This brief searches 13 crystals of space group Fd-3m for one whose band gap is 3.352 eV, to within 0.200 eV. Each candidate is calculated in turn with LDA, using Quantum ESPRESSO.

For each candidate, the mean nearest-neighbour distance is already available from earlier calculations.

| candidate | mean nearest-neighbour distance (Å) |
|---|---|
| NaLi3S2 | 2.389 |
| TaW | 2.756 |
| RbCr2O6 | 1.929 |
| NaTaO3 | 2.091 |
| Co | 2.368 |
| SnO2 | 1.901 |
| K3NaS2 | 3.032 |
| CO2 | 1.359 |
| Si3N4 | 1.794 |
| V2C | 1.981 |
| AgSbO3 | 2.080 |
| SiO2 | 1.599 |
| GeO2 | 1.709 |

Earlier results for crystals of space group Fd-3m show that those with a larger mean nearest-neighbour distance mostly have a smaller band gap. This guides the choice of candidates.

1. For Co, the first candidate, the calculated band gap is 0.000 eV.
2. Since the value is too low, we turn to SiO2, with a smaller mean nearest-neighbour distance of 1.599 Å. The result is 5.335 eV.
3. Next comes SnO2, whose mean nearest-neighbour distance of 1.901 Å is closest to the linear estimate of 1.885 Å. Its result is 1.735 eV.
4. A linear estimate from the last two results places the target near a mean nearest-neighbour distance of 1.765 Å. The closest remaining candidate is Si3N4 (1.794 Å), which yields 3.347 eV.

The result is close enough to 3.352 eV, so this crystal is the one the search was looking for.